Finding the pressure at which ZnHg6S7 (I-4m2) reached the lattice parameter a we wanted

What we set out to find was the pressure that brought the lattice parameter a of ZnHg6S7 (I-4m2) to 4.075 Å within 0.002 Å, using Stillinger-Weber calculations in LAMMPS. Only the settings 0, 0.5, 1 and 2 GPa are admissible for the calculations.

At 0 GPa, the starting point, the calculation gave 4.094 Å. At this point the value was too high. We knew that pressure usually shortens the lattice parameters, so we moved to 1 GPa, which gave 4.076 Å. This result was close enough to the target of 4.075 Å, and the search ended after two runs.